Which share of Ti replaced by Hf gives TiN (rock salt) a lattice parameter a of 4.496 Å, within 0.010 Å? We find out by calculation with PBEsol in VASP. Only the settings 0, 25, 50, 75 and 100 % are open to us.

The first run, at 75 %, gives 4.436 Å. Too low so far. We cannot yet tell which way to move. The second run, at 25 %, yields 4.296 Å.

The last two runs define a straight line. That line hits the target at roughly 96 %. The run at 100 %, the nearest setting, gives 4.490 Å. The target was 4.496 Å. This result lies within the tolerance, so we stop after three runs.